## Searching crystals that contain bismuth for one with a wanted band gap

Finding which of the 16 crystals that contain bismuth has a band gap of 3.01 eV, within 0.10 eV, meant calculating the candidates one after the other, which I did with HSE06@PBE in GPAW 26.7.0. For the structures, I took the ones previously relaxed with PBE. The table below lists the mean atomic mass of each candidate, which was already known.

```
candidate        structure  mean atomic mass (u)
NaHf2BiO6             P4mm                    68
TaPb2BiO6            Fm-3m                    90
Al4BiSb3             P-4m2                    85
Ba2TaBiO6             Pmm2                    76
Ba2ZnBiAs             Ima2                   125
LaAl2BiO6           P4/nbm                    50
SrMg2Bi2             P-3m1                   111
Ba2Cd2BiAsF2          P4mm                   103
KLiTa2Al2Bi2O12       I4mm                    54
Ca2Mg4Bi3As             Cm                    88
CaMg2Bi2             P-3m1                   101
Ba2Bi2O5            P2_1/c                    86
Al2BiSb              P-4m2                    96
Al3BiO6                 Cm                    39
La2InBiO6            P-6m2                    70
AlGaBi2O6              R-3                    61
```

In earlier results for crystals that contain bismuth, the ones with a higher mean atomic mass mostly have a smaller band gap, so I picked candidates with that in mind. The first candidate was Ba2Cd2BiAsF2, with a band gap of 1.05 eV. Since the result was below the target, I moved to NaHf2BiO6, with a lower mean atomic mass of 68 u, and got 4.27 eV. From a straight line through the last two results I estimated a mean atomic mass of about 82 u, and Al4BiSb3, at 85 u, was the closest one still untried. Its result was 1.39 eV. A linear estimate from the last two results gives a mean atomic mass of roughly 75 u, so I took Ba2TaBiO6, the nearest of those left at 76 u, and got 3.04 eV. That matches 3.01 eV, so this crystal is the one the search was after.